## Finding a crystal with a wanted change in volume per atom among point defects in crystals that contain selenium

The question here is which of 11 point defects in crystals that contain selenium has a change in volume per atom of -1.134 %, within 0.090 %. We calculate the change in volume per atom one candidate at a time, with PBE+D3(BJ) in VASP. For reference, the candidates and their distances to the site's neighbours from earlier calculations are:

```
candidate	crystal structure	defect	mean distance to neighbours (Å)
Hf4Te3Se3S2	P3m1	Bi-doped, cell of 36 atoms	2.928
SiSe2	P2_1/c	6.25% Cl	2.612
Ga3InTe2Se2	P3m1	Sb-doped, cell of 32 atoms	2.631
GaIn3Se2S2	P3m1	Sn-doped, cell of 32 atoms	2.676
MoSeS	P-3m1	As-doped, cell of 24 atoms	2.553
TiSeS	P-3m1	P-doped, cell of 24 atoms	2.450
HfTiSe3S	P3m1	As-doped, cell of 24 atoms	2.555
In4Se3S	P3m1	6.25% Pb, +1% biaxial strain in the (0001) plane	2.804
GaSbTeSe2	R3m	Bi-doped, cell of 35 atoms	3.005
Re2SeS3	Pm	Cl-doped, cell of 24 atoms	2.782
ZrHfSe4	P-3m1	S-doped, cell of 36 atoms	2.539
```

Earlier results for point defects in crystals that contain selenium show that those with a larger distance to the site's neighbours mostly have a larger change in volume per atom. This guides which candidate to try next.

1. First up is Bi-doped GaSbTeSe2. The calculation gives a change in volume per atom of 0.583 %.
2. That is too high, so we move to a crystal with a smaller distance to the site's neighbours: Cl-doped Re2SeS3, at 2.782 Å. It gives 1.007 %.
3. The rule of thumb did not hold for Cl-doped Re2SeS3, whose result moved away from the target. So distance to the site's neighbours alone does not decide it. We need to come down, so we try S-doped ZrHfSe4, whose distance to the site's neighbours of 2.539 Å is smaller. The calculation gives -0.418 %.
4. Above target. Going to a smaller distance to the site's neighbours, we calculate P-doped TiSeS (2.450 Å) and get -1.127 %.

This crystal meets the target within the tolerance. The search took four runs in total.